The task is to find, among 11 films that contain manganese, a crystal whose maximum atomic spin moment is 3.94 μB to within 0.06 μB. The maximum atomic spin moment is computed with PBEsol in Quantum ESPRESSO 7.5, one crystal after another. Before the calculations, all structures were relaxed with a different method, PBE. From earlier calculations we have the following values of density of states near the Fermi level for the candidates.

```
candidate          crystal structure                     film  DOS within 0.2 eV of the Fermi level (states/eV per atom)
Mn3Pt5Re2Sb5(110)                  –  11 Å, Re at the surface                                                       0.51
Mn2Fe2Ni(001)                      –   7 Å, Mn at the surface                                                       2.02
MnP(001)                           –    9 Å, P at the surface                                                       0.64
MnFeNi(110)                        –   8 Å, Fe at the surface                                                       1.10
MnPtSb(110)                        –  11 Å, Mn at the surface                                                       0.43
MnNi(110)                     P4/mmm                   12.5 Å                                                       0.58
Mn3P2Te(001)                       –   9 Å, Te at the surface                                                       0.64
MnNi2(110)                         –   8 Å, Ni at the surface                                                       1.14
MnGa(110)                     P4/mmm                   13.4 Å                                                       0.62
LiMnNi(110)                        –   8 Å, Li at the surface                                                       0.71
MnO(001)                   rock salt                   13.3 Å                                                       0.38
```

For films that contain manganese, earlier results suggest a simple rule: a higher density of states near the Fermi level usually means a smaller maximum atomic spin moment. We let this rule steer the search.

1. Starting with MnNi2(110), we find a maximum atomic spin moment of 3.73 μB.
2. The result is below target, so MnFeNi(110), with a lower density of states near the Fermi level of 1.10 states/eV per atom, is next. It gives 3.67 μB.
3. Here the trend breaks down: MnFeNi(110) ends up further from the target. We keep in mind that the density of states near the Fermi level is only a rough guide and continue. As the value falls short of the target, the next candidate is chosen with a lower density of states near the Fermi level. This is LiMnNi(110) (0.71 states/eV per atom), which yields 3.50 μB.
4. For LiMnNi(110) the rule of thumb fails, since its result lies further from the target. Other factors besides the density of states near the Fermi level matter, and the search continues. With the value too low, the next choice is MnO(001), which has a lower density of states near the Fermi level of 0.38 states/eV per atom and gives 4.09 μB.
5. A straight line through the last two results puts the target at a density of states near the Fermi level of about 0.46 states/eV per atom. Of the crystals left, MnPtSb(110) comes nearest (0.43 states/eV per atom), and it gives 3.91 μB.

This is the crystal that meets the target of 3.94 μB, so the search is complete.